For Ba2LaSbO6 (R-3) we are looking for the biaxial strain in the (0001) plane that gives an in-plane stress of -3.746 GPa, with a tolerance of 0.400 GPa. The calculations use PBE in the unnamed plane-wave code. The settings we can run are -2, -1, +1 and +2 %, and those are the only ones available to us.

Starting at -1 %, we get -1.909 GPa. The value so far is too high. We know that more stretching needs more tensile stress, so the next setting should be on the side this points to. That is -2 %, and it gives -3.649 GPa. That is within the tolerance of the target, so the search ends here.